I searched for the biaxial strain in the (10-10) plane at which the volume per atom of Ta2NbN3 (R32) is 10.28 Å³, give or take 0.02 Å³, using LDA in VASP. Only -1.6, -0.8, 0, +0.8 and +1.6 % are available as settings for these runs.

I started at 0 %, which gave 10.50 Å³. With the current value too high, and given that stretching a crystal usually gives it more volume, the sensible next step was -1.6 %. It produced 10.27 Å³. That meets the target: at -1.6 %, the value is 10.27 Å³. It took two runs.